Among 13 crystals of space group I-4m2, one is sought whose band gap equals 0.45 eV to within 0.05 eV. Calculations with AM05 in SIESTA are made for a single candidate at a time. For each candidate, the mean atomic mass is available in advance, as follows.

\begin{tabular}{lr}
\hline
candidate & mean atomic mass (u) \\
\hline
GaSi & 48.90 \\
W4BS & 129.71 \\
Mg4AsNCl2 & 32.13 \\
SiSn & 73.40 \\
W4SN & 130.24 \\
TiGeO4 & 30.75 \\
AlGa2As3 & 65.20 \\
Si2Sn & 58.29 \\
GaIn4As4P & 85.97 \\
Mg4SbNCl2 & 37.99 \\
CaCoNiSb2 & 80.24 \\
ZrHfS4 & 66.33 \\
Al2Ga3Sb5 & 87.19 \\
\hline
\end{tabular}

For crystals of space group I-4m2, previous results indicate that the band gap is mostly smaller where the mean atomic mass is higher, and the search makes use of this.

GaIn4As4P is taken first, and its band gap is 0.00 eV. With the value below the target, a candidate with a lower mean atomic mass is needed, and ZrHfS4 (66.33 u) gives 0.18 eV. A straight line through the two most recent results gives an estimated mean atomic mass of 36.87 u for the target. Mg4SbNCl2, whose mean atomic mass of 37.99 u is the nearest available, gives 0.49 eV. This meets the target of 0.45 eV to within tolerance, and the search among the crystals ends.